Calculations with HSE06 in VASP were performed for one candidate at a time, to identify which of 10 crystals of space group Cc has a minimum direct gap of 3.847 eV within 0.100 eV. All crystal structures were relaxed beforehand with PBEsol.

Known values of the mean atomic mass for the candidates are as follows.

| candidate | mean atomic mass (u) |
|---|---|
| Cd4SnS6 | 69.16 |
| Ag2GeS3 | 64.09 |
| Si2PbN4 | 45.63 |
| Cu2GeSe3 | 72.77 |
| TiSiN2O | 23.99 |
| Si2GeN4 | 26.40 |
| In2S3 | 65.16 |
| BaAsBr | 97.39 |
| InCuSeS | 72.35 |
| LiAgSe3C | 60.62 |

The choice of candidates relied on earlier results for crystals of space group Cc, in which the minimum direct gap is mostly smaller where the mean atomic mass is higher. The search starts with In2S3, which gives 2.661 eV. To raise the result, a candidate with a lower mean atomic mass was selected: Si2PbN4, with 45.63 u. It gives 2.473 eV. Contrary to the expected trend, the result for Si2PbN4 is further from the target. The mean atomic mass is therefore not all that counts. Further candidates were calculated. To raise the result, a candidate with a lower mean atomic mass was selected: TiSiN2O, with 23.99 u. It gives 3.817 eV. With this result within the tolerance, the search is complete. It required three runs.